**Worked example: the biaxial strain in the (0001) plane at which GeC (P3m1) reaches a given density**

Worked exercise: using r2SCAN in the unnamed plane-wave code, determine the biaxial strain in the (0001) plane for which the density of GeC (P3m1) equals 6.23 g/cm³ to within 0.03 g/cm³. It should be borne in mind that the computations are limited to -4.5, -3, -1.5 and 0 %.

Starting at 0 %, the result is 5.90 g/cm³. As the current value is too low and stretching a crystal usually lowers its density, the search moves to -1.5 %. This gives 6.06 g/cm³. The straight line through the last pair of points crosses the target at about -3.1 %, so the next run is at -3 %, the nearest setting. It yields 6.23 g/cm³. This is within the tolerance, so the search stops here.